Target: a density of 14.830 g/cm³, within 0.100 g/cm³. Candidates: 11 crystals of space group R3. Each is calculated in turn with r2SCAN in VASP. The following table gives each candidate with its mean atomic mass, known beforehand.

```
candidate  mean atomic mass (u)
TiAlBi2O6                  58.9
Co3PtSi4                   60.5
Li2ZrTeO6                  32.9
AlGa3Se6                   71.0
LuScO3                     53.6
AlGa3O6                    33.2
InAu4Bi                   185.3
AlGa3S6                    42.9
LiTi2BiO6                  40.8
InCuGe2O6                  42.0
TiPbBi2O6                  76.9
```

Among crystals of space group R3, a higher mean atomic mass mostly goes with a higher density. Earlier results show this. The search uses it as a guide.

The first calculation is for LiTi2BiO6. The result is 5.918 g/cm³.

The result falls short. The search moves to a higher mean atomic mass. The candidate is InAu4Bi, at 185.3 u. The result is 14.775 g/cm³.

This crystal matches the target of 14.830 g/cm³. The search is complete after two runs.